Selection of a crystal by maximum zone-centre phonon frequency without LO shift from crystals that contain germanium

Target: a maximum zone-centre phonon frequency without LO shift of 522 cm⁻¹, within 20 cm⁻¹, among 11 crystals that contain germanium. Each candidate is calculated in turn with SevenNet-l3i5 in SevenNet 0.13.0.

Each candidate's mean atomic mass is already available, as listed below.

| candidate | structure | mean atomic mass (u) |
|---|---|---|
| TiGe3O6 | P4/mmm | 36.18 |
| Si6GeSn | P-42m | 44.98 |
| HfGeSe4 | I4_1/a | 94.50 |
| Pd7Si2Ge2 | P3m1 | 86.03 |
| SiGe2Pb | P-4m2 | 95.14 |
| CoPt3Ge4 | Pm | 116.84 |
| MnPtGe | P6_3/mmc | 107.55 |
| HfCo5NiGe6 | Cmm2 | 74.43 |
| SiGe5N8 | R-3m | 35.95 |
| NiPt4Ge5 | P3m1 | 120.22 |
| SiGeSn4O8 | P3m1 | 50.25 |

Among crystals that contain germanium, a higher mean atomic mass has mostly gone with a lower maximum zone-centre phonon frequency without LO shift in earlier results. The search uses this as a guide.

We start with Pd7Si2Ge2, which gives 324 cm⁻¹. The value is below the target. A candidate with a lower mean atomic mass, SiGeSn4O8 at 50.25 u, gives 837 cm⁻¹. Linear estimation from the last two results suggests a mean atomic mass near 72.22 u. Among the remaining crystals, HfCo5NiGe6 with 74.43 u is closest and gives 325 cm⁻¹. After three runs, the search ends without a match. The results so far and the rule guiding the search place the wanted mean atomic mass between 50.25 u and 74.43 u, and no untried candidate falls in that range. The closest result was that of HfCo5NiGe6, at 325 cm⁻¹.